Using PBE+D4 in VASP, the biaxial strain in the (0001) plane is varied until the density of SiO2 (P3_221) lies within 0.005 g/cm³ of 2.649 g/cm³. Only the settings -1, -0.5, 0, +0.5 and +1 % were available for the runs.

At 0 %, the first run yields 2.629 g/cm³. It is known that stretching a crystal usually lowers its density. With the current value too low, this points to -1 %, and the result there is 2.675 g/cm³.

A straight line through the last two runs reaches the target at about -0.43 %. The nearest available setting is -0.5 %, which gives 2.651 g/cm³. That result lies close enough to 2.649 g/cm³, so no further run is needed.